We are given 10 films that contain aluminium and need one with an ionisation energy of 4.1 eV, to within 0.1 eV. Candidates are calculated one by one using PBE in SIESTA 5.4.2. All geometries come from an earlier relaxation with PBEsol. The band gap of each candidate is known from earlier calculations and is listed in the table below.

```
candidate,crystal structure,film,band gap (eV)
Al4C3(11-20),R-3m,5.0 Å,0.224
ScAlO3(11-20),R3c,5.1 Å,3.688
Al2O3(0001),–,"9 Å, Al at the surface",5.015
Al6SbAs5(10-10),P31m,6.1 Å,0.774
YAl2InN4(11-20),R3m,4.7 Å,1.027
Al8In2O15(0001),–,"11 Å, In at the surface",2.248
ScAlN2(11-20),P3m1,5.0 Å,1.811
AlH3(11-20),R-3c,8.8 Å,2.165
Al3GaO6(0001),–,"9 Å, Ga at the surface",4.072
Al2Ga3As2P3(100),Imm2,5.9 Å,0.281
```

To guide the choice, we use a trend from earlier results for films that contain aluminium: those with a larger band gap mostly have a higher ionisation energy.

We begin with Al8In2O15(0001) and obtain 4.5 eV. To bring the value down, ScAlN2(11-20) is calculated (band gap 1.811 eV, smaller): 4.1 eV. The search ends with ScAlN2(11-20) at 4.1 eV, after two runs.